Using PET-OMat-S in UPET, we calculate the maximum zone-centre phonon frequency without LO shift of 9 crystals that contain hafnium one at a time until we find one that reaches 718 cm⁻¹ within 10 cm⁻¹. Before starting, we list the bulk modulus of each candidate, which is known from earlier calculations.

```json
[
  {"candidate": "HfTi3AlN3", "structure": "P-3m1", "bulk modulus (GPa)": 188.31},
  {"candidate": "Hf3Ti2Ge3", "structure": "P6_3/mcm", "bulk modulus (GPa)": 131.40},
  {"candidate": "HfCrAlC", "structure": "P6_3mc", "bulk modulus (GPa)": 142.29},
  {"candidate": "HfV3Si4", "structure": "Pm", "bulk modulus (GPa)": 165.36},
  {"candidate": "ZrHf2CN2", "structure": "P-3m1", "bulk modulus (GPa)": 240.34},
  {"candidate": "Hf3C2N", "structure": "I4/mmm", "bulk modulus (GPa)": 245.14},
  {"candidate": "HfTiTaAl9", "structure": "Fmm2", "bulk modulus (GPa)": 114.02},
  {"candidate": "HfWMo2N4", "structure": "P2/m", "bulk modulus (GPa)": 316.87},
  {"candidate": "HfV3C4", "structure": "C2/m", "bulk modulus (GPa)": 257.37}
]
```

Among crystals that contain hafnium, a higher bulk modulus has mostly gone together with a higher maximum zone-centre phonon frequency without LO shift in earlier results. We use this trend to decide which candidate to try next.

Beginning with HfCrAlC, we find a maximum zone-centre phonon frequency without LO shift of 624 cm⁻¹.

As the last result is too low, we pick HfTi3AlN3, whose bulk modulus of 188.31 GPa is higher, and find 561 cm⁻¹.

Contrary to the rule of thumb, HfTi3AlN3 took us further from the target, which shows that the bulk modulus does not decide everything. The search goes on. To raise the result, a candidate with a higher bulk modulus is selected: HfV3C4 (257.37 GPa), giving 721 cm⁻¹.

The result lies close enough to the target of 718 cm⁻¹, and this crystal is therefore the one sought.